## Tuning the volume per atom of PbO2 (rutile) by biaxial strain in the (001) plane

At which biaxial strain in the (001) plane does PbO2 (rutile) have a volume per atom of 14.22 Å³, to within 0.03 Å³? We address this with SCAN+rVV10 calculations in VASP 6.6.1. The set of possible settings was limited to 0, +1, +2 and +3 %.

Run one is at 0 %, with a result of 14.00 Å³.

The value obtained so far is too low. Since stretching a crystal usually gives it more volume, the search moves to +1 %. This run gives 14.16 Å³.

The last step went the right way but not far enough. The next run is at +2 %, further on. It gives 14.32 Å³.

The search ends without a match. The target of 14.22 Å³ lies between the results for +1 % and +2 %. Neither result is within the tolerance. The best available setting is +1 %, which gives 14.16 Å³. Linear interpolation places the target near +1.4 %.